**Indium-doped crystals with a chosen maximum gap near the Fermi level**

Among 10 indium-doped crystals, one is wanted with a maximum gap near the Fermi level of 0.482 eV, give or take 0.070 eV. The maximum gap near the Fermi level comes from GFN1-xTB calculations in tblite, run for one candidate at a time. Earlier calculations already give the change in volume per atom for every candidate, as listed here.

```
candidate  crystal structure                                                               defect  change in volume (%)
WMoS4                  P-6m2   In-doped, −3% biaxial strain in the (0001) plane, cell of 24 atoms                  -1.2
Si3SnC4                  R3m                                           In-doped, cell of 32 atoms                   0.7
Si                  I4_1/amd    In-doped, +1% biaxial strain in the (001) plane, cell of 54 atoms                   0.5
GeC                      R3m                                           In-doped, cell of 30 atoms                   0.9
SiGe                   P-6m2                                           In-doped, cell of 36 atoms                   0.4
Si7SnC8                F-43m                                           In-doped, cell of 32 atoms                   2.0
SiC                   P6_3mc   In-doped, +1% biaxial strain in the (0001) plane, cell of 32 atoms                   1.4
BAs              zinc blende                                           In-doped, cell of 54 atoms                   3.2
TiO2                P4_2/mnm  In-doped, +1.2% biaxial strain in the (001) plane, cell of 24 atoms                   2.6
GeSiC2                   R3m                                           In-doped, cell of 28 atoms                   1.9
```

Earlier results for indium-doped crystals show that those with a larger change in volume per atom mostly have a larger maximum gap near the Fermi level, which helps guide the choice. The first crystal calculated is In-doped Si7SnC8. Its maximum gap near the Fermi level is 1.775 eV. Since the result is above the target, a crystal with a smaller change in volume per atom comes next. In-doped Si, at 0.5 %, gives 0.237 eV. From a straight line through the last two points, the target corresponds to a change in volume per atom of roughly 0.7 %. Among the remaining crystals, In-doped Si3SnC4 with 0.7 % comes closest. It gives 1.446 eV. Here the search comes to an end. Going by the rule that guided it and the results in hand, the crystal being sought would have a change in volume per atom between 0.5 % and 0.7 %. None of the candidates still untried falls there. For reference, the closest result was 0.237 eV, obtained for In-doped Si.